Which of 11 crystals that contain magnesium has an elastic constant C11 of 345.9 GPa, within 10.0 GPa? We calculate the elastic constant C11 for one candidate at a time with PBEsol in the unnamed plane-wave code. The following table gives the known formation energy of the candidates. All values are from earlier calculations.

```
candidate	formation energy (eV/atom)
MgCdGe2P4 (I-4)	-0.20
Mg2HfTiO6 (P4/mmm)	-2.59
Mg3Te2Se (I-4m2)	-0.94
Mg2ZnCdSe4 (P3m1)	-0.90
MgSc2N (P6_3/mmc)	-1.05
Mg2HfSiO6 (R3)	-2.96
BaMgAl3 (I-4m2)	-0.20
MgZr2N3Cl (P4/mmm)	-1.51
MgSnAsP (R3m)	-0.25
MgSnO3 (R32)	-2.15
MgTi (CsCl type)	0.29
```

For crystals that contain magnesium, earlier results link the two properties. Those with a higher formation energy mostly have a lower elastic constant C11. The next candidate is chosen on this basis.

First we calculate Mg2HfTiO6. The elastic constant C11 is 290.1 GPa.

Too low. We pick a candidate with a lower formation energy, Mg2HfSiO6 (-2.96 eV/atom). The result is 348.3 GPa.

The search is complete. This is the crystal it was looking for.